**The defect formation energy of point defects in crystals that contain oxygen and the search for a wanted value**

This section searches 13 point defects in crystals that contain oxygen for one with a defect formation energy of 8.609 eV, to within 0.500 eV. Candidates are calculated one at a time with r2SCAN in VASP 6.6.1. The following table collects the outward shift of the neighbours of every candidate, taken from earlier calculations.

| candidate | crystal structure | defect | mean outward shift of neighbours (Å) |
|---|---|---|---|
| RbLuO2 | R-3m | O vacancy, cell of 27 atoms | 0.05 |
| MgZnAl2Ga2O8 | Imm2 | O vacancy (next to 2 Al, 1 Ga and 1 Mg), cell of 27 atoms | -0.05 |
| GeSn3O8 | Immm | Sn vacancy (site 2 of 2), cell of 23 atoms | 0.08 |
| ZrHfSn2O8 | Pm | O vacancy (next to 2 Sn and 1 Zr), cell of 23 atoms | -0.05 |
| MgZnO2 | R3m | O vacancy (next to 3 Mg and 1 Zn), cell of 27 atoms | -0.06 |
| Zr3HfO8 | I-42m | Zr vacancy (8-fold site), cell of 23 atoms | 0.15 |
| MgSiO3 | R3c | Si vacancy, cell of 39 atoms | 0.21 |
| MgMnO3 | R-3 | Mg vacancy, cell of 39 atoms | 0.09 |
| K2PO3F | Pnma | K vacancy (8-fold site), cell of 27 atoms | 0.08 |
| LaScAl2O6 | Imm2 | Sc-on-La antisite, cell of 40 atoms | -0.21 |
| NaSbO2 | C2/c | O vacancy, cell of 31 atoms | -0.06 |
| Ta2O5 | Cmmm | O vacancy (site 1 of 3), cell of 27 atoms | 0.04 |
| Al2SiO5 | P-1 | Al vacancy (site 3 of 4), cell of 31 atoms | 0.17 |

The choice was guided by a trend seen in earlier results for point defects in crystals that contain oxygen, namely that a larger outward shift of the neighbours mostly comes with a higher defect formation energy. The search begins with the O vacancy in Ta2O5, for which the calculation gives 1.937 eV. With the result too low, the Al vacancy in Al2SiO5 is chosen next for its larger outward shift of the neighbours of 0.17 Å. It gives 13.793 eV. By a linear estimate from the last two runs, the target lies at an outward shift of the neighbours of about 0.11 Å. The calculation for the nearest remaining candidate, the Mg vacancy in MgMnO3 with 0.09 Å, gives 8.672 eV. This crystal is therefore the one that was sought, found after three runs.